# Search among crystals of four elements for a target effective hole mass

The aim is to find, among 10 crystals of four elements, one with an effective hole mass of 0.403 mₑ, within 0.050 mₑ. Candidates are calculated one after the other with PBEsol in GPAW. Each candidate has a band gap from earlier calculations. These are listed below.

```json
[
  {"candidate": "Sr3ZnHF7", "structure": "Amm2", "band gap (eV)": 2.805},
  {"candidate": "B3BiSbAs", "structure": "P3m1", "band gap (eV)": 0.411},
  {"candidate": "Al3BAs2P2", "structure": "Pmm2", "band gap (eV)": 0.571},
  {"candidate": "HfSi2GeO8", "structure": "C2/m", "band gap (eV)": 3.116},
  {"candidate": "GaTlTeSe", "structure": "P4/mbm", "band gap (eV)": 0.361},
  {"candidate": "PbSbAsO6", "structure": "P-31c", "band gap (eV)": 1.987},
  {"candidate": "Ca8Bi4SO", "structure": "Cmmm", "band gap (eV)": 0.806},
  {"candidate": "Y2Au2S3O", "structure": "Pm", "band gap (eV)": 1.587},
  {"candidate": "Li4Zn4AsP3", "structure": "P-43m", "band gap (eV)": 0.891},
  {"candidate": "Ga4As2BrCl", "structure": "Pm", "band gap (eV)": 0.730}
]
```

Previous results on crystals of four elements indicate that the effective hole mass is mostly larger when the band gap is larger. This trend directs the search.

Run 1: Ga4As2BrCl, with an effective hole mass of 0.650 mₑ.

Too high. A crystal with a smaller band gap is chosen, GaTlTeSe (0.361 eV), and gives 0.426 mₑ.

This crystal is the one sought, and the search stops after two runs.